At which biaxial strain in the (100) plane does the volume per atom of SiGeSn2O8 (Pmmm) come to 10.71 Å³? We accept results within 0.02 Å³. The calculations use PBE in VASP. Only the following settings are possible for the runs: -1, 0, +1 and +2 %.

We begin with a run at 0 %. It gives 10.84 Å³. It is known that stretching a crystal usually gives it more volume. The current value is too high, so the next setting was −1 %. This run gave 10.70 Å³. This is within the tolerance of the target, so the search ends. If we interpolate between the runs, the value would be exactly 10.71 Å³ at about −0.93 %.